**AlGa2P3 (I-4m2): finding the biaxial strain in the (001) plane that gives a chosen minimum direct gap**

For AlGa2P3 (I-4m2) I wanted the biaxial strain in the (001) plane at which the minimum direct gap reaches 1.54 eV, within 0.02 eV. I searched for it with PBEsol calculations in VASP. Runs can be done at 0, +1, +2 and +3 % and at no other setting.

The search began at 0 %, with a result of 1.67 eV.

The first run, made at the limit of the available settings, produced a value that was too high. All remaining candidates therefore lay on one side of it, and of these I took +1 %, which gave 1.54 eV.

Since this lies within the tolerance, no further runs were needed. The search took two runs in total.